Calculations with PBEsol in VASP 6.6.1 were run for Mo5Si3 (I4/mcm) to find the biaxial strain in the (110) plane giving a volume per atom of 14.6 Å³, within 0.1 Å³. Only the settings 0, +1.5, +3 and +4.5 % were accessible to the calculations.

At 0 %, the first calculation gave 14.1 Å³. The next setting followed from physics: stretching a crystal usually gives it more volume. As the value was too low, we ran +3 %, which gave 14.6 Å³. This was within the tolerance, and the search ended there.